Which crystal to pick among crystals that contain cadmium for a target elastic constant C11

Which of 8 crystals that contain cadmium has an elastic constant C11 of 67.5 GPa, within 0.7 GPa? The elastic constant C11 was calculated with PET-OMat-S in UPET 0.3.1, one candidate at a time. Previous calculations already provide the volume per atom for all candidates. They are collected in the table.

| candidate | volume per atom (Å³) |
|---|---|
| ErYCdHg (F-43m) | 25.73 |
| Zn3Cd5Se7S (R3m) | 27.03 |
| Cd4Te3S (Pm-3m) | 27.03 |
| Cd3HgSeS3 (P3m1) | 27.28 |
| CdPbSe2 (P3m1) | 34.91 |
| HfCdBi2 (R-3m) | 28.41 |
| Cd7Pd3 (Im-3m) | 21.82 |
| MnCdSe2 (R3m) | 27.75 |

For crystals that contain cadmium, previous calculations suggest a simple rule: where the volume per atom is larger, the elastic constant C11 is mostly lower. The next candidate is picked accordingly.

The first candidate is CdPbSe2, whose elastic constant C11 comes out at 43.1 GPa. Since the value is too low, the next candidate should have a smaller volume per atom. That is HfCdBi2, at 28.41 Å³, and it yields 62.1 GPa. The result lies below the target. We therefore moved to a smaller volume per atom and tried Zn3Cd5Se7S (27.03 Å³), which gives 76.0 GPa. A linear estimate from the last two results points to a volume per atom near 27.87 Å³. The closest remaining candidate is MnCdSe2, at 27.75 Å³, which yields 67.4 GPa. That matches the target of 67.5 GPa, and the search ends with this crystal.